Using PBEsol in GPAW, we search for the biaxial strain in the (11-20) plane at which the volume per atom of ZnTe (P6_422) comes to 24.93 Å³, allowing a deviation of 0.05 Å³. Our calculations admit no settings other than -3.6, -2.4, -1.2 and 0 %.

A first calculation at -3.6 % returns 23.97 Å³.

The value so far is too low. Since stretching a crystal usually gives it more volume, the next run moves to -1.2 %, which gives 24.61 Å³.

Drawing a straight line through the last two results, we expect the target at about 0.0 %. The nearest setting we can use is 0 %, which yields 24.96 Å³.

This lies within the tolerance, and the search ends after three runs.